# Setting share of Ga replaced by Al so that Ga8Te3Se3S2 (Pm) has the wanted density

Target: a density of 3.7 g/cm³ for Ga8Te3Se3S2 (Pm), with a tolerance of 0.1 g/cm³. The setting to vary is the share of Ga replaced by Al, and the calculations use r2SCAN+D3(BJ) in GPAW 26.7.0. The settings available for the runs are 0, 25, 62.5, 87.5 and 100 %, and no others.

The first run, at 0 %, gives 5.0 g/cm³. The value from the first run, made at the extreme setting, is too high. With only one direction left, we take 62.5 % next. The result is 4.1 g/cm³. From the last two runs, a linear estimate points to 90 %. Rounding to the nearest available setting, we run at 87.5 % and obtain 3.7 g/cm³. The result matches the target within the tolerance, so we stop here.